For ZnSe (zinc blende), the task is to tune the thickness of a film with (110) faces until the band gap is 2.432 eV, within 0.020 eV. Each setting is calculated with HSE06@PBE in GPAW 26.7.0. We did not relax the structures with the same method. They had been relaxed with PBE before these calculations. Only the settings 6.1, 10.1, 14.2 and 18.3 Å are available for runs.

Our first calculation was done at 10.1 Å. It gives 2.669 eV. The value is above the target. With only one point we cannot yet see the direction, so the next run was at 14.2 Å, giving 2.526 eV. The direction was right, but the step was too short. At 18.3 Å, further along, the result is 2.436 eV. The value is within the tolerance, and we stopped the search at this point, after three runs in total.